For BeO (P4_2/mnm), the thickness of a film with (101) faces giving a band gap of 5.346 eV (within 0.010 eV) is determined by PBEsol+D3(BJ) calculations in VASP. Before the calculations, each structure was relaxed with HSE06. Only the settings 4.6, 7, 9.3 and 11.6 Å are accessible to the calculations.

Starting at 11.6 Å, the result is 5.626 eV. With the value of the first run too high at the extreme setting, the search can proceed in one direction only. It continues with 9.3 Å, giving 5.587 eV. Continuing in the same direction, a run at 7 Å gives 5.502 eV. The direction was right, the step too short. A run further on, at 4.6 Å, gives 5.344 eV. This satisfies the target within tolerance, and the search ends.

The runs described above are collected below in the order performed.

```json
[
  {"thickness (Å)": 11.6, "band gap (eV)": 5.626},
  {"thickness (Å)": 9.3, "band gap (eV)": 5.587},
  {"thickness (Å)": 7, "band gap (eV)": 5.502},
  {"thickness (Å)": 4.6, "band gap (eV)": 5.344}
]
```